The pressure that gives TiB2 (P6/mmm) a chosen mean nearest-neighbour distance

The target is a mean nearest-neighbour distance of 1.949 Å for TiB2 (P6/mmm), with a tolerance of 0.001 Å. The setting varied is the pressure. Each run uses MS2 in VASP 6.6.1. Runs were possible only at the settings 0, 2.5, 5 and 7.5 GPa.

At 7.5 GPa, the calculation yields 1.935 Å. The value obtained so far is too low. Since pressure usually brings the atoms closer together, the search moves to 5 GPa. This run gives 1.940 Å. A linear estimate from the last two points puts the target near 0.5 GPa. We run at 0 GPa, the closest setting available. The result is 1.951 Å. The target lies between the results at 0 GPa and 5 GPa. The next run is at 2.5 GPa, between them. It gives 1.946 Å. No setting meets the target of 1.949 Å. The neighbouring settings 0 GPa and 2.5 GPa give results on either side of it, but neither lies within the tolerance. The closer of the two is 0 GPa, with 1.951 Å. A straight line between the two results reaches the target at about 1.0 GPa.